Task: find which of 12 crystals that contain iron had a density of 7.10 g/cm³, within 0.20 g/cm³. The density was calculated with PET-OMat-S in UPET 0.3.1, one candidate at a time. The mean atomic mass of each candidate was already known:

\begin{tabular}{lrr}
\hline
candidate & structure & mean atomic mass (u) \\
\hline
FePd4Pt3 & I4/mmm & 133.3 \\
LaTiFe4Si4 & C2/m & 52.2 \\
FeNi2 & P-6m2 & 57.7 \\
MnFeCo6 & Pmm2 & 58.0 \\
VMnFe2Co2Si2 & P-4m2 & 49.0 \\
FeNiB2 & P2\_1/m & 34.0 \\
MnFe4Co2Pt & P4/mmm & 73.9 \\
FeCo7 & P4/mmm & 58.5 \\
MnFe3Co4B4 & Amm2 & 41.8 \\
MnFe2Ni5Pt2 & P4mm & 85.0 \\
FeRuSi4 & Pmma & 44.9 \\
FeCo6Pt & Cmcm & 75.6 \\
\hline
\end{tabular}

Among crystals that contain iron, a higher mean atomic mass had mostly gone with a higher density in earlier results. The search was steered by this.

The search began with MnFeCo6. Result: 8.98 g/cm³. To bring the value down toward the target, a lower mean atomic mass was tried: MnFe3Co4B4, at 41.8 u, which gave 7.87 g/cm³. The last result was above the target. Next was FeNiB2, chosen for its lower mean atomic mass of 34.0 u, and it gave 7.12 g/cm³. Its result lay within the tolerance, so this was the crystal looked for. The search ended after three runs.